## Looking through crystals of space group P-4m2 for a set value of elastic constant C44

Among 9 crystals of space group P-4m2, we look for one with an elastic constant C44 of 81.0 GPa, to within 2.0 GPa. Each candidate is calculated in turn, with PBEsol in VASP. The table lists the mean nearest-neighbour distance of each candidate, as known from earlier calculations.

| candidate | mean nearest-neighbour distance (Å) |
|---|---|
| In4Sb3N | 2.606 |
| Si3Pb | 2.452 |
| In4Sb3P | 2.733 |
| Zr2AlSb3 | 2.891 |
| TaNbC2 | 2.076 |
| Al2CS | 2.067 |
| NaZnCuTe2 | 2.717 |
| In4Sb3As | 2.763 |
| AlInSbP | 2.541 |

Among crystals of space group P-4m2, a larger mean nearest-neighbour distance mostly goes with a lower elastic constant C44, according to earlier results. That helps us pick the next candidate. Our first calculation, for Zr2AlSb3, gives 64.0 GPa. Since the result is below the target, we pick NaZnCuTe2, with a smaller mean nearest-neighbour distance of 2.717 Å. Result: 3.9 GPa. NaZnCuTe2 does not follow the rule of thumb, as its result lies further from the target. So the mean nearest-neighbour distance alone does not settle it, and we continue. Since the result is below the target, we pick Al2CS, with a smaller mean nearest-neighbour distance of 2.067 Å. Result: 82.4 GPa. Close enough to 81.0 GPa. This crystal is the one we were after.